Calculations with r2SCAN+D3(BJ) in the unnamed plane-wave code are used to identify which of 11 point defects in crystals that contain indium reaches a maximum gap near the Fermi level of 1.31 eV, within 0.07 eV, by taking the candidates one at a time. The table below lists, for each candidate, the distance to the site's neighbours obtained in earlier calculations.

```
candidate     crystal structure                      defect  mean distance to neighbours (Å)
GaIn3Se3S                  P3m1  Pb-doped, cell of 32 atoms                             2.83
InSe                   P6_3/mmc  Hf-doped, cell of 32 atoms                             2.65
ScAlGa2In2N6                 Cm   C-doped, cell of 36 atoms                             2.14
Sc2GaIn2N5                   Cm   S-doped, cell of 30 atoms                             2.49
CuInS2                    I-42d  Bi-doped, cell of 32 atoms                             2.78
GaInO3                      R3c                      25% Zn                             2.08
InSbTe2S                    R3m  Se-doped, cell of 35 atoms                             2.79
In3CuP2Te2                P-4m2  Si-doped, cell of 32 atoms                             2.54
InS                        Pnnm  Sn-doped, cell of 32 atoms                             2.68
Ga3InSe4                   P3m1  Al-doped, cell of 32 atoms                             2.44
In4As3P                    Cmm2                    8.33% Sn                             2.74
```

Since earlier results for point defects in crystals that contain indium show that a larger distance to the site's neighbours mostly goes with a smaller maximum gap near the Fermi level, the distance to the site's neighbours of each candidate serves as a guide in choosing which one to try.

The first candidate is Hf-doped InSe, and its maximum gap near the Fermi level comes out as 0.69 eV.

Since the value lies below the target, we turn to a crystal with a smaller distance to the site's neighbours, namely Al-doped Ga3InSe4 with 2.44 Å, and obtain 1.27 eV.

This is within the tolerance around the target of 1.31 eV, so the crystal sought has been found.